**Finding the share of Ga replaced by Al at which ScGa3O6 (Cm) attains a chosen mean nearest-neighbour distance**

I sought the share of Ga replaced by Al at which the mean nearest-neighbour distance of ScGa3O6 (Cm) reaches 1.8961 Å within 0.0030 Å, using PBEsol calculations in the unnamed plane-wave code. Calculations can be carried out only at the following settings: 0, 33.3, 66.7 and 100 %.

I began at 66.7 % and obtained 1.8858 Å.

The result is too low, but one point cannot show the direction of change, so I added a run at 33.3 %. This gave 1.8973 Å. This is close enough to 1.8961 Å to fall within the tolerance, so no further runs were needed.